We want the biaxial strain in the (001) plane at which Sr2ZnS3 (Pnma) has a minimum direct gap of 2.457 eV. A deviation of up to 0.004 eV is acceptable. The calculations use AM05 in SIESTA 5.4.2. All crystal structures had been optimized with PBE before the calculations. Runs are possible only at the settings -2.4, -1.2, 0, +1.2 and +2.4 %.

Start with a run at 0 %. This gives 2.426 eV. The value falls short of the target. We do not yet know the direction of change, so a second run is made at −1.2 %. The result is 2.448 eV. That step was in the right direction, but too short. The next run is at −2.4 %. It yields 2.457 eV. The result agrees with the target 2.457 eV within the tolerance. We stop after three runs.